Finding the pressure at which ZnS (P6_3mc) reaches a target minimum direct gap

The goal is a minimum direct gap of 2.27 eV for ZnS (P6_3mc), within 0.02 eV, by adjusting the pressure. The runs below were done with PBEsol+D3(BJ) in SIESTA 5.4.2. For the structures themselves, a relaxation with PBE was done first, and these calculations start from it. Runs can be set up at 0, 1.5, 3 and 4.5 GPa, but not at any setting other than these.

A first run at 4.5 GPa comes out at 2.47 eV. The first run used a setting at one end of the range, and its value came out too high. That leaves only the settings on one side, so the next run uses 3 GPa. It gives 2.37 eV. A linear estimate based on the last two runs suggests 1.5 GPa. The closest setting is 1.5 GPa, and the calculation there gives 2.28 eV. That falls within the tolerance around the target, which ends the search.